I looked for a crystal among 16 crystals that contain silicon whose band gap is 2.4 eV, allowing 0.1 eV either way, using HSE06 in VASP on one candidate at a time. Earlier calculations give the following mean nearest-neighbour distance for the candidates:

| candidate | mean nearest-neighbour distance (Å) |
|---|---|
| CuSiPS (R3m) | 2.168 |
| ZnSiSb2 (I-42d) | 2.602 |
| SiO2 (P1) | 1.611 |
| ZnSiN2 (R-3m) | 1.981 |
| CaAu2SiS4 (I222) | 2.272 |
| RuSi (CsCl type) | 2.511 |
| Si3CN4 (Pm) | 1.629 |
| SiGe (zinc blende) | 2.402 |
| CuSiSbS (R3m) | 2.291 |
| HfSiS4 (I4_1/amd) | 2.198 |
| Sr3SiO (Imma) | 2.669 |
| Be2SiGeP4 (I-4) | 2.193 |
| CdCuAgSiSe4 (I-4) | 2.404 |
| Mg4SiGe (P4/mmm) | 2.747 |
| Cd4SiGe3As4P4 (P1) | 2.394 |
| Ag2HgSiTeSe3 (Cm) | 2.462 |

For crystals that contain silicon, earlier results suggest that the band gap is mostly smaller when the mean nearest-neighbour distance is larger. I pick the next candidate with this in mind.

1. I start with Sr3SiO, which gives 0.6 eV.
2. Too low, so I move to a smaller mean nearest-neighbour distance and pick Cd4SiGe3As4P4 (2.394 Å). The result is 1.3 eV.
3. Going by a straight line through the last two results, the target lies near a mean nearest-neighbour distance of 1.962 Å. The closest remaining candidate is ZnSiN2, at 1.981 Å, which gives 3.8 eV.
4. The last two results define a straight line that reaches the target at a mean nearest-neighbour distance of about 2.212 Å. Of the candidates not yet calculated, HfSiS4 (2.198 Å) is closest, and its result is 2.7 eV.
5. Drawing a straight line through the two most recent results, the target corresponds to a mean nearest-neighbour distance of roughly 2.257 Å. Of the candidates left, CaAu2SiS4 (2.272 Å) is nearest, and its result is 2.3 eV.

This is the crystal I was looking for.